## ZrTi2VN4 (P2/m): in-plane stress against biaxial strain in the (010) plane

Aim: find the biaxial strain in the (010) plane at which ZrTi2VN4 (P2/m) has an in-plane stress of -4.7 GPa (tolerance 1.0 GPa). Method: PET-OMat-S, run in UPET 0.3.1. Only -2, -1, +1 and +2 % can be run, and nothing else is available.

First run at +1 %: 4.5 GPa.

As the value is too high and more stretching needs more tensile stress, the search moves to -2 %. This gives -10.5 GPa.

The last two runs, joined by a straight line, meet the target at roughly -0.8 %. Using -1 %, the nearest available, gives -5.1 GPa.

Inside the tolerance, so search finished. Total: three runs.